Calculations with LDA in SIESTA 5.4.2 determine which strain along [11-20] under uniaxial stress brings the minimum direct gap of ZnS (wurtzite) to 2.46 eV, within 0.01 eV. For this search, runs are limited to 0, +0.8, +1.6 and +2.4 %.

The search starts at 0 %, which gives 2.52 eV. The first run used the outermost setting and gave a value that is too high. Only settings on one side remain, so the next run uses +1.6 %. It gives 2.46 eV. This is within the tolerance of the target, and the search stops after two runs.